Here is how I found the biaxial strain in the (10-10) plane at which Si3GeSnC3 (P3m1) has a mean nearest-neighbour distance of 1.997 Å, to within 0.001 Å. All runs were done with GFN1-xTB in tblite. The settings open to us are -0.75, 0, +0.75 and +1.5 %, and no other values can be run.

At +0.75 %, the first calculation came out at 2.002 Å. The value so far was too high, and since stretching a crystal usually moves its atoms apart, the next setting had to lie on the side that corrects this. I chose -0.75 %, which gave 1.990 Å.

From a linear estimate based on the last two runs, the target should lie near +0.13 %, so I went to the nearest available setting, 0 %, and got 1.997 Å. Since this lies within the tolerance, the search was complete after three runs.